Task: find the pressure that gives TiAl3CuPt (Amm2) a density of 7.564 g/cm³, within 0.020 g/cm³. The answer comes from PET-MAD-S 1.6 calculations done in UPET. A run can be set up at 0, 1.5, 3 and 6 GPa, but not at any other setting.

Starting at 0 GPa, the calculation gives 7.407 g/cm³. So far the result is too low. It is known that pressure raises the density. This points to 1.5 GPa as the next setting, which gives 7.492 g/cm³. A linear estimate from the last two runs points to about 2.8 GPa. The closest setting on offer is 3 GPa. It gives 7.575 g/cm³. This result is close enough to the target, so no further run is needed.